Target: in-plane stress of CaYMg4 (P-6m2) equal to -1.5 GPa within 0.1 GPa, varying biaxial strain in the (0001) plane. Method WC, code SIESTA 5.4.2. Only -1.6, -0.8, +0.8 and +1.6 % can be run, and nothing in between.

The initial calculation at -0.8 % gives -0.7 GPa.

Current result: too high. More stretching needs more tensile stress, so the correction points one way, and -1.6 % is the next run. It gives -1.5 GPa.

The target was -1.5 GPa, and this result is within the tolerance, which ends the search.